# A search over the share of Ge replaced by Sn for the lattice parameter c of GeSe2 (I-42d)

At which share of Ge replaced by Sn does the lattice parameter c of GeSe2 (I-42d) come to 10.249 Å, within 0.060 Å? This is determined here with PBEsol calculations carried out in VASP 6.6.1. For this question, the available settings are 0, 25, 50, 75 and 100 %. Runs at any setting in between cannot be made.

The search begins at 50 %, where the result is 10.069 Å. The value lies below the target. Since one run alone does not indicate the direction to take, a second calculation is done at 75 %, which gives 10.377 Å. The search ends without a setting that meets the target of 10.249 Å. It lies between the results of 50 % and 75 %, two neighbouring settings, and neither is close enough. The nearer one is 75 %, which gives 10.377 Å. Joining the two results by a straight line, one would expect to reach the target at about 65 %.